# Adjusting the Fermi velocity of RbMnTe2 (I-4m2) by varying the biaxial strain in the (001) plane

Which biaxial strain in the (001) plane brings the Fermi velocity of RbMnTe2 (I-4m2) to 3.972 ×10⁵ m/s, within 0.005 ×10⁵ m/s, was established by successive PBEsol calculations with GPAW. Calculations are available only at -1.5, 0, +1.5 and +3 %, so the search is confined to these settings.

At -1.5 %, the initial run yields 3.981 ×10⁵ m/s.

With the first run placed at one end of the range of settings and its result too high, the remaining candidates all lay on one side, and the following run, at 0 %, gave 3.969 ×10⁵ m/s.

That result falls within the tolerance, which brought the search to an end.

By interpolation, the value would equal 3.972 ×10⁵ m/s precisely at approximately -0.38 %.